Finding the biaxial strain in its plane that gives ZrHfSe2S2 (single layer) a chosen minimum direct gap

The target is a minimum direct gap of 1.82 eV for ZrHfSe2S2 (single layer), within 0.03 eV. The setting to vary is the biaxial strain in its plane. Each run uses GLLB-SC in GPAW 26.7.0. All structures had been relaxed with PBE before this step. We can run the calculation at 0, +1, +2 and +3 %, and at no other setting.

A run at 0 % comes first. It returns 1.63 eV. An extreme setting was tried first. The value there is too low. Only one direction is left open. Setting +2 % is run next. It yields 1.98 eV. The linear estimate from the last two runs is about +1.1 %. We run the nearest setting, +1 %. The result is 1.81 eV. The result is close enough to 1.82 eV. No further run is needed.